We want to find the pressure at which SnBr4 (P2_1/c) has a mean nearest-neighbour distance of 2.456 Å, allowing a tolerance of 0.001 Å. The calculations use rev-vdW-DF2 in VASP 6.6.1. Only the settings 0, 2, 4 and 6 GPa were available for the runs.

Starting at 0 GPa, we obtain 2.481 Å.

With the value too high, the choice of the next setting follows from the fact that pressure usually brings the atoms closer together. Accordingly, 2 GPa is tried next, and it yields 2.472 Å.

Drawing a straight line through the two most recent points gives roughly 5.6 GPa for the target. The closest setting we can use is 6 GPa, and it yields 2.456 Å.

This is within the tolerance of the target, so the search ends here.